The target is a minimum direct gap of 2.4 eV, within 0.2 eV, among 8 crystals of three elements. Each candidate is calculated in turn with SCAN, using VASP 6.6.1. The table lists the formation energy for each candidate, known from earlier calculations.

```
candidate  structure  formation energy (eV/atom)
YAlN2           R-3m                     -1.5174
InBN2          P-4m2                     -0.1016
MgHfO3          P4mm                     -3.1962
ZrHfO4         P-4m2                     -3.8504
NaScF4          R-3m                     -3.8460
HfSnO3          P4mm                     -2.7433
Pb4Se3S         Pmmm                     -0.6070
Ga4As3P        P-43m                     -0.3925
```

For crystals of three elements, earlier results show that the minimum direct gap is mostly smaller where the formation energy is higher. This rule guides which candidate comes next.

A first calculation, for NaScF4, yields 6.9 eV. With the result too high, Pb4Se3S is chosen for its higher formation energy of -0.6070 eV/atom. It returns 0.5 eV. On a straight line through the previous two results, the target falls at a formation energy of about -1.5686 eV/atom. Next is YAlN2 (-1.5174 eV/atom), giving 2.5 eV. This crystal matches the target of 2.4 eV and is the one that was looked for. The search ends after three runs.